Using rev-vdW-DF2 in VASP, I look for the biaxial strain in the (001) plane at which V3WTe7Se (Pm) reaches a strain normal to the plane of 0.8 %, within 0.1 %. Runs are available at -1, -0.5, +0.5 and +1 % and at no other settings.

Starting at +1 %, I get −0.6 %. The value so far is too low. Since a crystal that is stretched in a plane usually gets thinner across it, I moved to −0.5 %, which gives 0.4 %.

From a straight line through the last two points, the target lies at roughly −1.10 %. I use −1 % and get 0.8 %. That is within the tolerance, so the search ends here.